Finding the shear strain between [1-100] and [11-20] that brings ReW2MoS8 (P-6m2) to a chosen mean nearest-neighbour distance

At which shear strain between [1-100] and [11-20] does the mean nearest-neighbour distance of ReW2MoS8 (P-6m2) reach 2.395 Å, within 0.001 Å? Calculations with r2SCAN+D3(BJ) in VASP answer this. Each candidate setting must come from this list: 0, +1.5, +3 and +4.5 %.

Starting at 0 %, we get 2.400 Å.

The search starts at an extreme setting, and the value there is too high. That leaves only one direction to go. Setting +1.5 % comes next and yields 2.395 Å.

The value falls inside the tolerance around the target, which ends the search after two runs.